Tuning the uniaxial stress of ZrTiSn2O6 (Pmm2) through the strain along [010] under uniaxial stress

At which strain along [010] under uniaxial stress does the uniaxial stress of ZrTiSn2O6 (Pmm2) come to -2.21 GPa, within 0.40 GPa? Calculations with r2SCAN in VASP answer this. Results are available for -3, -1.5, +1.5 and +3 %, and nowhere in between.

The first run, at +3 %, gives 4.16 GPa. So far the result is too high, and more stretching needs more tensile stress. This points to -1.5 % as the next setting. It gives -1.97 GPa. With the target of -2.21 GPa met within the tolerance, the search ends.